Locating the biaxial strain in the (010) plane at which CaZrO3 (Cm) reaches a set density

Target: a density of 4.528 g/cm³ for CaZrO3 (Cm), give or take 0.006 g/cm³. The setting to find is the biaxial strain in the (010) plane. Calculations are done with MACE-MPA-0 in MACE 0.3.16. The available settings are -2.4, -1.6, -0.8 and 0 %. There are no runs at any other setting.

The first run is at 0 % and gives 4.411 g/cm³. We know that stretching a crystal usually lowers its density. With the current value too low, that points to -0.8 %, and the run there gives 4.446 g/cm³.

A straight line through the last two runs reaches the target at about -2.67 %. The nearest available setting is -2.4 %, which gives 4.527 g/cm³. That meets the target of 4.528 g/cm³ within the tolerance, which ends the search.

All runs so far, in the sequence in which they were made, are collected below.

```
strain (%)	density (g/cm³)
0	4.411
-0.8	4.446
-2.4	4.527
```